### Value of the biaxial strain in the (001) plane for a chosen band gap in MgZnO2 (C2/m)

Calculations with PBEsol in the unnamed plane-wave code are used to find the biaxial strain in the (001) plane that brings the band gap of MgZnO2 (C2/m) to 2.040 eV, within 0.020 eV. Calculations are available only at the following settings: -1.5, 0, +1.5 and +3 %.

Starting at 0 %, the value comes out as 2.176 eV.

This is too high, and one run does not show which way to go. A second run at +1.5 % gives 2.042 eV. This is within the tolerance, which ends the search after two runs.